Among 10 crystals of space group P3m1 that contain sulfur, we look for a lattice parameter a of 3.641 Å, within 0.020 Å. Calculations with LDA in CP2K handle one candidate at a time.

We already know the mean atomic mass of all candidates. Here it is:

| candidate | mean atomic mass (u) |
|---|---|
| Al2Ge2Se2S3 | 50.37 |
| SiSeS | 46.37 |
| Zr4Te3Se3S2 | 87.39 |
| AlIn7Te2Se3S3 | 88.69 |
| Mg2ZnCd3Se2S4 | 61.45 |
| GeSeS | 61.22 |
| Zn2HgSeS2 | 79.07 |
| Zn2CdHgS4 | 71.50 |
| CdHgS2 | 94.28 |
| SnSeS | 76.58 |

Earlier results for crystals of space group P3m1 that contain sulfur show a pattern. Those with a higher mean atomic mass mostly have a larger lattice parameter a. That helps steer the search.

The search opens with Zn2CdHgS4. Its lattice parameter a is 3.902 Å. This is above the target. A candidate with a lower mean atomic mass should help, and Al2Ge2Se2S3 has one, at 50.37 u. Its result is 3.640 Å. It lies within the tolerance, so this is the crystal that was sought. The search took two runs.